**Screening of crystals that contain silicon for volume per atom**

Calculations with PBE in the unnamed code, made for one candidate at a time, are used to identify which of 11 crystals that contain silicon has a volume per atom of 15.17 Å³, within 0.60 Å³. The table below gives the mean atomic mass of each candidate, which is available in advance.

```
candidate    structure  mean atomic mass (u)
Zr3SiO            R-3m                    64
HfTi4Si         P4/mmm                    66
Si2C              Pnnm                    23
W3SiGe          P4/mmm                   130
Si3Bi2TeSe2       P3m1                    98
Si3B5            P-4m2                    17
CoSi            P4/mmm                    44
Si3Bi2TeSe2     I4/mmm                    98
SiC5             P-6m2                    15
WSi4              Ccce                    59
W2Si3             Cmmm                    90
```

Previous results show a trend within crystals that contain silicon: a higher mean atomic mass mostly goes with a larger volume per atom. The search uses this to choose. The first candidate is SiC5, with a calculated volume per atom of 7.32 Å³. This is too low, so a crystal with a higher mean atomic mass comes next: Zr3SiO, whose mean atomic mass is 64 u. It gives 16.99 Å³. A linear estimate puts the target at a mean atomic mass of about 55 u. Of the remaining crystals, WSi4 is nearest, at 59 u, and it yields 14.88 Å³. That crystal meets the target of 15.17 Å³, and the search stops here.